Among 12 films that contain titanium, we seek one with an ionisation energy of 5.723 eV within 0.200 eV. The calculations use r2SCAN as implemented in VASP, one candidate at a time. The geometries come from an earlier relaxation with PBEsol.

Previous calculations provide the band gap for all candidates. The table below collects them.

| candidate | crystal structure | film | band gap (eV) |
|---|---|---|---|
| TiSnO4(010) | Cmmm | 13.3 Å | 2.3 |
| BaSrTiO4(100) | I4mm | 9.8 Å | 2.1 |
| TiO2(001) | rutile | 4.4 Å | 1.7 |
| ZrTiO4(100) | Pmn2_1 | 5.8 Å | 4.6 |
| Hf2Ti2SO7(100) | – | 8 Å, S at the surface | 3.3 |
| Ti3Se2O4(001) | – | 7 Å, Se at the surface | 0.8 |
| TiMoN2O2(001) | C2/m | 6.3 Å | 1.7 |
| TiInF4(110) | P-43m | 7.2 Å | 0.8 |
| Ti3Sn3Te2S10(110) | – | 8 Å, Te at the surface | 0.3 |
| TiGeO4(001) | P-42_1m | 5.9 Å | 3.3 |
| HfTiO4(010) | P2_1/m | 5.8 Å | 4.6 |
| TiSiC2(11-20) | P3m1 | 8.1 Å | 1.2 |

Previous results on films that contain titanium indicate that the ionisation energy is mostly higher where the band gap is larger. The search relies on this trend.

We start with Hf2Ti2SO7(100), which gives 7.647 eV. This exceeds the target. The next candidate has a smaller band gap. We choose TiO2(001), with 1.7 eV, which yields 5.622 eV. The target, 5.723 eV, is thus met by this crystal. In total the search took two runs.